## Fermi velocity of MoN (NiAs type) as a function of shear strain between [11-20] and [0001]

We look for the shear strain between [11-20] and [0001] at which MoN (NiAs type) has a Fermi velocity of 6.597 ×10⁵ m/s. A deviation of up to 0.020 ×10⁵ m/s is accepted. Each run is a PBEsol calculation with VASP. Runs are only possible at 0, +2.25, +4.5 and +6.75 %.

The search begins at 0 %, with a result of 6.999 ×10⁵ m/s. Run one sat at the edge of the available settings. The value it gave was too high. So the search can only move one way from here. Next up is +2.25 %, which gives 6.951 ×10⁵ m/s.

The last step went the right way but not far enough. The next run is further on, at +6.75 %. It gives 6.593 ×10⁵ m/s. That is close enough to 6.597 ×10⁵ m/s. We stop after three runs.